Which biaxial strain in the (110) plane brings the volume per atom of Ga2TeS2 (I4_1md) to 25.216 Å³, within 0.040 Å³, was established by successive PBEsol calculations with the unnamed code. Only the settings -0.75, 0, +0.75 and +1.5 % can be examined, as the runs are restricted to these values.

The first calculation, at -0.75 %, gives 24.962 Å³. Because stretching a crystal usually gives it more volume, a result that is too low points to the side of the range where +0.75 % lies, and the run at that setting gave 25.461 Å³. Drawing a straight line through the last two points suggests a setting of about +0.01 %. The calculation at 0 %, the nearest possible value, gives 25.211 Å³. This lies within the tolerance, and the search ended there.